Target: a minimum direct gap of 4.2 eV, give or take 0.2 eV. Candidates: 15 crystals of two elements. Method: HSE03 in VASP, one crystal per run. All structures were first relaxed with PBE. The calculations here then started from them.

The mean atomic mass is known for all candidates. Here it is:

```
candidate,structure,mean atomic mass (u)
BeSe,wurtzite,44
SiC,R3m,20
SiGe7,P3m1,67
Si3Sn,P-3m1,51
Ba2Sn,Pnma,131
BeTe,zinc blende,68
MgO,rock salt,20
PbTe,rock salt,167
Si3Sn,P-4m2,51
SiSn,Pmm2,73
K3Sb,Fm-3m,60
Si5Ge,P31m,36
TiS2,Pca2_1,37
RuAs2,Pnnm,84
SiO2,P3_221,20
```

For crystals of two elements, earlier results point one way: a higher mean atomic mass mostly comes with a smaller minimum direct gap. The choice of candidate follows this.

1. The first crystal calculated is SiGe7. Result: 0.4 eV.
2. Since that is too low, we pick a crystal with a lower mean atomic mass, namely SiC at 20 u. It gives 4.1 eV.

That settles it. This crystal is the one looked for.